The aim of this search is an elastic constant C12 of 159.54 GPa within 8.00 GPa among 11 crystals with the rock-salt structure. The elastic constant C12 of each candidate was calculated individually with SevenNet-0 in SevenNet. From earlier calculations, I have the following values of volume per atom for the candidates.

```
candidate  volume per atom (Å³)
AlN                       8.389
TiC                      10.184
ZrN                      12.293
KCl                      32.335
GaN                       9.784
CuCl                     16.650
VN                        8.781
ZrAs                     20.581
LaAs                     29.501
SnSe                     27.800
ScN                      11.485
```

I picked the next candidate using a trend seen in earlier results for crystals with the rock-salt structure, where those with a larger volume per atom mostly have a lower elastic constant C12. The first candidate is ZrAs, whose elastic constant C12 comes out as 62.10 GPa. The value is below the target. Moving to a smaller volume per atom, I calculated GaN, whose volume per atom is 9.784 Å³, and found 215.54 GPa. From a linear estimate based on the last two results, the target corresponds to a volume per atom near 13.725 Å³. The closest remaining candidate is ZrN, with 12.293 Å³. Its result is 160.53 GPa. This crystal is therefore the one I was looking for.